# Finding the pressure that gives AlN (wurtzite) a chosen mean nearest-neighbour distance

To find where the mean nearest-neighbour distance of AlN (wurtzite) equals 1.865 Å within 0.001 Å, we vary the pressure and calculate each setting with MEAM in LAMMPS. We compute this quantity only at 0, 3, 6, 9 and 12 GPa.

We start at 0 GPa and obtain 1.893 Å. The value so far is too high. Since pressure usually brings the atoms closer together, the next run uses 6 GPa, which gives 1.878 Å.

A straight line through the last two runs reaches the target at about 11.2 GPa. The nearest available setting, 12 GPa, gives 1.865 Å. This result lies within the tolerance, and the search ends.